The task was to find a crystal with a maximum zone-centre phonon frequency without LO shift of 205.22 cm⁻¹, within 20.00 cm⁻¹, among 9 crystals of space group I4/mmm. Calculations used PET-OMat-S in UPET 0.3.1, one crystal after another.

The mean nearest-neighbour distance of every candidate was already known from earlier calculations. Here they are.

\begin{tabular}{lr}
\hline
candidate & mean nearest-neighbour distance (Å) \\
\hline
Sr3Rh2S7 & 2.5594 \\
Al2CoNi5 & 2.5101 \\
Na5Sr2Bi3 & 3.3967 \\
CoIr2Si6 & 2.3988 \\
Fe2CoPd & 2.5929 \\
Li2SiN2 & 1.7972 \\
Ag4WO4 & 2.1271 \\
MnPt4 & 2.7278 \\
Y2GaN3 & 2.1956 \\
\hline
\end{tabular}

Among crystals of space group I4/mmm, a larger mean nearest-neighbour distance had mostly gone with a lower maximum zone-centre phonon frequency without LO shift in earlier results. We used this to choose. The first candidate was Y2GaN3. Its maximum zone-centre phonon frequency without LO shift came out as 694.08 cm⁻¹. Too high. The next candidate needed a larger mean nearest-neighbour distance. MnPt4 had 2.7278 Å and gave 245.20 cm⁻¹. Above the target. A crystal with a larger mean nearest-neighbour distance was needed. We took Na5Sr2Bi3 (3.3967 Å), which gave 152.89 cm⁻¹. The target window for mean nearest-neighbour distance was set at 2.7278 Å to 3.3967 Å. It followed from the earlier results and the rule that guided the search. No candidate left untried had a mean nearest-neighbour distance inside it. The nearest value was MnPt4's, 245.20 cm⁻¹. The search ended there.